Which pressure brings PtTe2 (CdI2 type) to the target lattice parameter c?

Using r2SCAN+rVV10 in VASP, we look for the pressure at which PtTe2 (CdI2 type) has a lattice parameter c of 5.0807 Å, give or take 0.0100 Å. Calculations are only available at the following settings: 0, 1.5, 3 and 4.5 GPa.

The starting point is 0 GPa, with a result of 5.3032 Å.

With the value too high at this point, the physics helps: pressure usually shortens the lattice parameters. Following that, the next setting is 1.5 GPa, which gave 5.1661 Å.

From a straight line through the two latest points, the target should lie near 2.4 GPa. At 3 GPa, the nearest available setting, we get 5.0858 Å.

That is inside the tolerance for a target of 5.0807 Å, so we stop after three runs.